## Locating a prescribed Young's modulus among crystals of three elements

Of 13 crystals of three elements, one with a Young's modulus of 63.4 GPa, within 10.0 GPa, is sought. Each candidate is calculated in turn with PET-MAD-S 1.6+D3(BJ) in UPET. For each candidate, the mean nearest-neighbour distance is already available from earlier calculations:

```
candidate,structure,mean nearest-neighbour distance (Å)
YScN2,P4/nmm,2.235
In7P6N,Imm2,2.433
W3Se2S4,Cm,2.430
Si3Ge3N8,C2,1.753
Zr2Hf3S10,C2/m,2.545
Ga4InAs5,I-4,2.461
Sb2Te2S,P3m1,2.913
Al4SbAs3,Amm2,2.478
HfPtSi,half-Heusler,2.616
Hg2TeS,P3m1,2.621
SnSiO4,F-43m,1.654
HfSiC2,P6_3mc,1.939
BiSbTe3,P2/m,3.044
```

Earlier results for crystals of three elements show that those with a larger mean nearest-neighbour distance mostly have a lower Young's modulus. This guides the choice among the candidates.

1. For Hg2TeS, the first candidate, the Young's modulus is 36.0 GPa.
2. Since the last result is too low, the next candidate has a smaller mean nearest-neighbour distance: Zr2Hf3S10, at 2.545 Å, giving 60.5 GPa.

This crystal is the one sought, and the search ends.